### The volume per atom of HfZn3Ga3 (R-3m) as a function of biaxial strain in the (0001) plane

At which biaxial strain in the (0001) plane does HfZn3Ga3 (R-3m) reach a volume per atom of 17.354 Å³, within 0.020 Å³? We answer this with r2SCAN calculations in GPAW. Runs can only be done at -1.5, -1, -0.5 and 0 %.

We start at 0 % and obtain 17.763 Å³. The value so far is too high. Since stretching a crystal usually gives it more volume, the next run uses −1 %, which gives 17.493 Å³. Next, a linear estimate: about −1.51 %. The nearest available setting is −1.5 %, and it gives 17.357 Å³. The target of 17.354 Å³ is thus met within the tolerance after three runs.

For reference, all runs appear in the following table in order of execution.

```
strain (%)  volume per atom (Å³)
0                         17.763
−1                        17.493
−1.5                      17.357
```